### Target strain normal to the plane of AgAu2Sn (P-6m2): search over biaxial strain in the (0001) plane

The biaxial strain in the (0001) plane at which the strain normal to the plane of AgAu2Sn (P-6m2) comes to -1.88 %, within 0.30 %, is sought. Calculations were performed with LDA in VASP. No settings other than -2, -1, +1 and +2 % were considered in the calculations.

The first run, at +2 %, gives -2.73 %. The next run used -1 %, which gave 1.70 %. This setting was chosen on the side indicated by physics, since a crystal that is stretched in a plane usually gets thinner across it and the preceding value was too low.

The target is estimated at about +1.4 % by a straight line through the two latest runs. The nearest setting that can be used is +1 %, and it gives -1.69 %. This value lies within the tolerance, so the search was concluded after three runs.